### Search among crystals that contain scandium for a crystal with a prescribed mean nearest-neighbour distance

Among 11 crystals that contain scandium, we searched for one with a mean nearest-neighbour distance of 2.5081 Å, within 0.0400 Å, calculating one candidate at a time with GPAW at the PBEsol level.

The table below gives the known mean atomic mass for all candidates.

```
candidate	mean atomic mass (u)
YSc2InN4 (Cmme)	43.7
ScPbBiTe4 (I-4m2)	138.8
Sc2AlBi3 (P-6m2)	124.0
Sr3Sc3In2C2 (P-4m2)	65.1
ScCrF5 (Immm)	27.4
Sc2O3 (R-3)	27.6
La3Sc3Tl2C2 (P-4m2)	98.4
ScHfNi4 (F-43m)	76.4
ScNbSi4 (F222)	41.7
ScCoSn (Fmmm)	74.2
ScBSe3 (I-4m2)	58.5
```

In earlier results for crystals that contain scandium, crystals with a higher mean atomic mass mostly had a larger mean nearest-neighbour distance as well, which guides the selection here.

1. Calculated first, Sc2AlBi3 has a mean nearest-neighbour distance of 2.9642 Å.
2. Being too high, this led us to a candidate with a lower mean atomic mass, namely ScCoSn (74.2 u), for which the calculation gives 2.6483 Å.
3. On a linear estimate, the target should be met at a mean atomic mass near 52.1 u. ScBSe3, with a mean atomic mass of 58.5 u, is the nearest of the remaining crystals and gives 2.2964 Å.
4. A linear estimate from the last two results places the target near a mean atomic mass of 67.9 u. The closest remaining candidate is Sr3Sc3In2C2, with 65.1 u. It gives 2.5837 Å.

The search therefore concludes without finding a suitable crystal. According to the guiding rule and the values obtained so far, the mean atomic mass of the wanted crystal should lie between 58.5 u and 65.1 u, but every untried candidate lies outside this window. The nearest value, 2.5837 Å, was found for Sr3Sc3In2C2.